Task: find which of 12 crystals that contain aluminium has a shear modulus of 16.94 GPa, within 3.00 GPa. The shear modulus is calculated for one candidate at a time, with PBEsol in GPAW. The candidates and their formation energy, as found in earlier calculations, are as follows.

```
candidate	structure	formation energy (eV/atom)
AlCdPS	R3m	-0.6243
Al3AsP2	Cc	-0.5268
Al2InSb3	P3m1	-0.0965
AlCo2Mo	P4/mmm	-0.3193
ScAlSb2	P4/mmm	-0.4065
Al2Cd	Immm	0.1166
AlGa2Ag3S6	P31m	-0.5305
AlCuPt	Imm2	-0.5979
AlRh	CsCl type	-1.0703
Al5Sb2As3	Imm2	-0.2885
Li5Al4	P-3m1	-0.1788
AlCu2Ag	Heusler	-0.0955
```

In earlier results for crystals that contain aluminium, formation energy and shear modulus mostly move in opposite directions. A higher formation energy points to a lower shear modulus. The next candidate is picked on that basis. First candidate: AlCu2Ag. Its shear modulus is 24.51 GPa. Too high. We choose Al2Cd, with a higher formation energy of 0.1166 eV/atom. It gives 15.07 GPa. The target was 16.94 GPa. This crystal meets it, so the search stops.